A density of 3.89 g/cm³, within 0.01 g/cm³, is targeted for SiGe (P3m1) by varying the biaxial strain in the (0001) plane. All runs were made in UPET with PET-OMAD-S. The available settings are limited to -0.8, 0, +0.8 and +1.6 %.

A first calculation was made at 0 %, giving 3.94 g/cm³. The value so far is too high. Since stretching a crystal usually lowers its density, the next run uses +1.6 %, which gives 3.84 g/cm³. A straight line through the last two runs reaches the target at about +0.80 %. The nearest available setting is +0.8 %, which gives 3.89 g/cm³. The target of 3.89 g/cm³ is thus met within tolerance, and the search stops here.